Which of these 10 crystals that contain antimony has a mean nearest-neighbour distance of 2.62 Å, within 0.03 Å? We calculate the mean nearest-neighbour distance one candidate at a time with SevenNet-l3i5 in SevenNet.

The mean atomic mass of each candidate is already known and listed here.

<table>
<tr><th>candidate</th><th>structure</th><th>mean atomic mass (u)</th></tr>
<tr><td>Na3Ta2SbO9</td><td>P-3m1</td><td>46.4</td></tr>
<tr><td>Hg6Sb3As</td><td>R-3m</td><td>164.4</td></tr>
<tr><td>NbSb2O6</td><td>Pbca</td><td>48.0</td></tr>
<tr><td>AlIn3Sb2P2</td><td>R3m</td><td>84.6</td></tr>
<tr><td>Co3Ni3Sb2</td><td>P4mm</td><td>74.5</td></tr>
<tr><td>K2BiSbTe4</td><td>C2/m</td><td>114.9</td></tr>
<tr><td>InNi6SnBiSb</td><td>Pmm2</td><td>91.6</td></tr>
<tr><td>NbFeSb</td><td>half-Heusler</td><td>90.2</td></tr>
<tr><td>CoOsSb4</td><td>P2/m</td><td>122.7</td></tr>
<tr><td>AlGa4Sb2As3</td><td>Cm</td><td>77.4</td></tr>
</table>

For crystals that contain antimony, earlier results point to a pattern: when the mean atomic mass is higher, the mean nearest-neighbour distance is mostly larger as well. We choose candidates with that in mind.

First up is K2BiSbTe4, which gives 3.24 Å. That is too high, so the next pick has a lower mean atomic mass: NbSb2O6, at 48.0 u. It gives 2.03 Å. A straight line through the last two results puts the target at a mean atomic mass of about 80.6 u. The nearest remaining candidate is AlGa4Sb2As3, at 77.4 u, and it gives 2.53 Å. Drawing a line through the last two points, the target sits near a mean atomic mass of 82.7 u. AlIn3Sb2P2 comes closest with 84.6 u and gives 2.65 Å. That is close enough to 2.62 Å. This crystal is the answer, and the search took four runs.